Screening crystals that contain selenium for a given formation energy

This section searches 16 crystals that contain selenium for one with a formation energy of -0.38 eV/atom within 0.04 eV/atom. Each candidate's formation energy is calculated in turn with PBEsol, using Quantum ESPRESSO.

The candidates, with their previously known mean atomic masses, are these:

\begin{tabular}{lrr}
\hline
candidate & structure & mean atomic mass (u) \\
\hline
Zn3Pb2SeS4 & Imm2 & 81.8 \\
LiNbSe3 & C2/m & 67.4 \\
Zn2BeSeS2 & I-4m2 & 47.1 \\
Y2TeSe2 & I-4m2 & 92.7 \\
GeSn3TeSe3 & Cm & 99.2 \\
ZnCd2SeS2 & I-4m2 & 72.2 \\
Ga2Tl2Te3Se & Cmcm & 126.2 \\
Pb4SeS3 & Imma & 125.5 \\
Cd4HgSe5 & Cm & 104.5 \\
Hg7Se2S5 & R3m & 123.0 \\
TiMoSeS & P3m1 & 63.7 \\
Hg4Se3S & P3m1 & 133.9 \\
Pb2SeSO6 & Pm & 62.1 \\
Sc2GeTe3Se & Imm2 & 89.2 \\
Zn4PbSe5 & R3m & 86.4 \\
AuSbTeSe & R3m & 131.3 \\
\hline
\end{tabular}

The choice is guided by earlier results for crystals that contain selenium, in which a higher mean atomic mass usually accompanies a higher formation energy. First to be calculated is Sc2GeTe3Se, with a formation energy of -0.89 eV/atom. With the value below the target, a candidate with a higher mean atomic mass is needed, and Ga2Tl2Te3Se (126.2 u) gives -0.37 eV/atom. This crystal is therefore the one being looked for.